Which of 14 crystals of four elements has a maximum zone-centre phonon frequency without LO shift of 340.8 cm⁻¹, within 40.0 cm⁻¹? The maximum zone-centre phonon frequency without LO shift is calculated with PBE in VASP 6.6.1, one candidate at a time.

From earlier calculations, the mean nearest-neighbour distance of every candidate is already known.

```json
[
  {"candidate": "ScTaPb2Se6 (Fm-3m)", "mean nearest-neighbour distance (Å)": 2.76},
  {"candidate": "AlGaB2N4 (P3m1)", "mean nearest-neighbour distance (Å)": 1.66},
  {"candidate": "Al2In3Sb3As2 (R3m)", "mean nearest-neighbour distance (Å)": 2.68},
  {"candidate": "Al4SbAsP2 (Pmm2)", "mean nearest-neighbour distance (Å)": 2.45},
  {"candidate": "CaTiSeO2 (P3m1)", "mean nearest-neighbour distance (Å)": 2.17},
  {"candidate": "Zn2Cd2SeS3 (Pm)", "mean nearest-neighbour distance (Å)": 2.44},
  {"candidate": "YTi2AgO6 (I-42m)", "mean nearest-neighbour distance (Å)": 2.06},
  {"candidate": "TaNbCu2O6 (R3)", "mean nearest-neighbour distance (Å)": 2.01},
  {"candidate": "CaLa2TiO6 (R-3)", "mean nearest-neighbour distance (Å)": 2.10},
  {"candidate": "AlGaBiSb (R3m)", "mean nearest-neighbour distance (Å)": 2.72},
  {"candidate": "Al2Ga3BiAs4 (R3m)", "mean nearest-neighbour distance (Å)": 2.51},
  {"candidate": "Zn4TeSe2S (I-4)", "mean nearest-neighbour distance (Å)": 2.45},
  {"candidate": "Sr2SiCO6 (R32)", "mean nearest-neighbour distance (Å)": 1.66},
  {"candidate": "Cs2InCuBr6 (Fm-3m)", "mean nearest-neighbour distance (Å)": 2.94}
]
```

Within crystals of four elements, mean nearest-neighbour distance and maximum zone-centre phonon frequency without LO shift mostly move in opposite directions in earlier results, with a larger mean nearest-neighbour distance giving a lower maximum zone-centre phonon frequency without LO shift. This guides which candidate comes next.

The first calculation, for AlGaBiSb, gives 294.7 cm⁻¹. That lies below the target. Choosing a smaller mean nearest-neighbour distance leads to Al2Ga3BiAs4, at 2.51 Å, which gives 340.2 cm⁻¹. Its result matches the target of 340.8 cm⁻¹ within the tolerance, and the search stops after two runs.